Among 12 crystals with the Heusler structure that contain nickel, one with an elastic constant C11 of 189.87 GPa, within 3.00 GPa, is sought. Each candidate gets a separate PBEsol calculation in VASP.

From earlier calculations, the candidates have the following formation energies:

| candidate | formation energy (eV/atom) |
|---|---|
| MgNi2Sb | −0.268 |
| MnGaNi2 | −0.289 |
| Ni2AuSn | −0.163 |
| FeNi2Sb | −0.010 |
| LiGa2Ni | −0.416 |
| HfNi2Sn | −0.553 |
| TaInNi2 | −0.208 |
| Al2NiCu | −0.459 |
| Ni2CuSn | −0.182 |
| VGaNi2 | −0.322 |
| Ni2AgSn | −0.101 |
| HfAlNi2 | −0.656 |

Earlier results for crystals with the Heusler structure that contain nickel show that a higher formation energy mostly goes with a lower elastic constant C11. This guides the choice.

For VGaNi2, the first candidate, the elastic constant C11 comes out as 211.64 GPa. Too high, so the search moves to a higher formation energy and takes Ni2CuSn (−0.182 eV/atom), which yields 170.29 GPa. A straight line through the last two results puts the target at a formation energy of about −0.248 eV/atom. Of the remaining candidates, MgNi2Sb comes nearest, at −0.268 eV/atom, and gives 158.98 GPa. Against the rule of thumb, MgNi2Sb lands further from the target. The formation energy alone does not decide the outcome, and the search continues. A lower formation energy should raise the result, so MnGaNi2 (−0.289 eV/atom) follows and gives 190.23 GPa. This is the crystal the search was looking for.